Searching crystals that contain iron for a chosen mean nearest-neighbour distance

Using PBEsol in VASP, we search 11 crystals that contain iron for one with a mean nearest-neighbour distance of 2.16 Å, allowing a deviation of 0.03 Å. Candidates are calculated one at a time.

The following table shows the known mean atomic mass of each candidate.

```
candidate           mean atomic mass (u)
NaLiFe2Bi2 (P4mm)                     93
Sr2FeTeO6 (Fm-3m)                     45
Ca2FeSnO6 (P4/mmm)                    35
FeCo (CsCl type)                      57
ScFeBC (P4mm)                         31
FeCo3 (Cmmm)                          58
Ti2Fe (I4/mcm)                        51
MnIn2FeO6 (P-6m2)                     44
Zr2Fe (I4/mcm)                        79
Sr3Fe2O5 (Immm)                       45
FeNi (Imma)                           57
```

In earlier results for crystals that contain iron, the mean atomic mass and the mean nearest-neighbour distance mostly rise together, so a higher mean atomic mass points to a larger mean nearest-neighbour distance. This guides the choice.

For FeCo, the first candidate, the calculated mean nearest-neighbour distance is 2.42 Å. The value lies above the target. We therefore choose a crystal with a lower mean atomic mass, namely MnIn2FeO6 (44 u), which gives 1.99 Å. The linear estimate from the last two results is a mean atomic mass of about 49 u. The closest remaining candidate is Ti2Fe, with 51 u, and it yields 2.48 Å. Since the result is above the target, we look for a lower mean atomic mass. Sr2FeTeO6, at 45 u, gives 2.16 Å. That is close enough to 2.16 Å, and the search among the crystals is complete.